For Al2O3 (R3m) I look for the share of Al replaced by Ga at which the volume per atom comes to 10.078 Å³, within 0.060 Å³, using PBEsol calculations in VASP. The runs I have available cover 0, 25, 50, 75 and 100 % and nothing in between.

The first run, at 25 %, gives 9.339 Å³. That is too low, and a single run does not tell me which way to go, so I try 50 % next. This gives 9.684 Å³. From a straight line through the two latest points I estimate about 79 %. So I run at 75 %, the nearest setting available, and find 10.039 Å³. This is close enough to the target of 10.078 Å³, and the search ends after three runs.